### A crystal with a wanted band gap among films that contain aluminium

Suppose a band gap of 1.1 eV is required, within 0.1 eV. Which of 9 films that contain aluminium provides it? We calculate candidates one at a time, using VASP with r2SCAN. Here are the candidates together with their mean nearest-neighbour distance, taken from earlier calculations.

| candidate | crystal structure | film | mean nearest-neighbour distance (Å) |
|---|---|---|---|
| Al2InAs3(11-20) | P3m1 | 6.2 Å | 2.468 |
| AlSb(110) | zinc blende | 11.0 Å | 2.660 |
| Al4Cu(110) | I4/mmm | 6.0 Å | 2.651 |
| Al4CuRu(11-20) | R-3m | 6.1 Å | 2.455 |
| Sc3Al2N5(100) | C2/m | 17.6 Å | 2.050 |
| InAlN2(010) | Pna2_1 | 10.0 Å | 1.915 |
| Al2B3As5(100) | C2 | 16.5 Å | 2.170 |
| TiAl2(001) | I4_1/amd | 18.1 Å | 2.724 |
| AlGaPN(11-20) | P3m1 | 5.2 Å | 1.981 |

For films that contain aluminium, a larger mean nearest-neighbour distance mostly goes with a smaller band gap, as earlier results show. We use this to choose. A first calculation on AlGaPN(11-20) returns 1.5 eV. Too high, then. Next is Al2B3As5(100), whose mean nearest-neighbour distance of 2.170 Å is larger, and it yields 1.1 eV. Here we have found the crystal in question, and no further run is needed.